Crystals of space group P1 with a chosen volume per atom

Search among 14 crystals of space group P1 for a volume per atom of 11.9 Å³, within 0.6 Å³. Each volume per atom is calculated separately, with PBEsol in the unnamed code. Candidates and their known mean atomic mass:

| candidate | mean atomic mass (u) |
|---|---|
| TaNbO5 | 51 |
| ZnBe2Cd3S6 | 51 |
| Si2GeN4 | 26 |
| YAl6GaIn4N12 | 39 |
| Al5Ga2InAs2P6 | 45 |
| AlGa4InAs3P3 | 62 |
| Li8SeS3O16 | 17 |
| Sc2GeTe2Se2 | 82 |
| Zn6Te2Se3S | 76 |
| ZrHf2Si3O12 | 40 |
| Al2In4SbAs4P | 80 |
| Cd2Cu4Si2Te7Se | 94 |
| Cd2SiGeAs3P | 73 |
| TaNbV2O10 | 38 |

For crystals of space group P1, a higher mean atomic mass mostly goes with a larger volume per atom. We use this to pick the next candidate. First candidate: ZnBe2Cd3S6, giving 19.7 Å³. The result is above the target. So the next pick is Li8SeS3O16, with a lower mean atomic mass of 17 u. It gives 12.1 Å³. The result is within the tolerance. The search ends with this crystal.